## Point defects in crystals that contain phosphorus screened for a target change in volume per atom

Out of 10 point defects in crystals that contain phosphorus, one with a change in volume per atom of -0.9 % is wanted, within 0.2 %. The change in volume per atom of each candidate is calculated separately, with SevenNet-l3i5 in SevenNet. For each candidate, the distance to the site's neighbours has been calculated before. These values are collected in the table below.

| candidate | crystal structure | defect | mean distance to neighbours (Å) |
|---|---|---|---|
| Cu3PSe4 | Pmn2_1 | Co-doped, cell of 32 atoms | 2.31 |
| GaInAsP | R3m | Si-doped, cell of 28 atoms | 2.53 |
| Ga3Sb2P | Imm2 | 20% Te | 2.75 |
| Ta3Nb2VAs3P3 | C2 | 11.1% Ge | 2.61 |
| MgSnP2 | P3m1 | O-doped, cell of 36 atoms | 2.37 |
| Ga3In2P5 | Cm | 16.7% Pb | 2.67 |
| Al7As3P4 | R3m | 8.33% Sn | 2.64 |
| GaP | zinc blende | Cu-doped, cell of 54 atoms | 2.30 |
| AlGa2As2P | Imm2 | 25% Pb, −1% biaxial strain in the (010) plane | 2.66 |
| GaIn2P3 | P3m1 | Mg-doped, cell of 24 atoms | 2.51 |

Earlier results for point defects in crystals that contain phosphorus show that those with a larger distance to the site's neighbours mostly have a larger change in volume per atom. This guides the choice of candidates.

First, Al7As3P4 with 8.33% Sn is calculated, giving 2.1 %. Since the value is too high, the next choice is O-doped MgSnP2, with a smaller distance to the site's neighbours of 2.37 Å. The result is -2.3 %. A linear estimate from the last two results places the target near a distance to the site's neighbours of 2.46 Å. The closest remaining candidate is Mg-doped GaIn2P3 (2.51 Å), which gives -0.8 %. This is the crystal the search was looking for.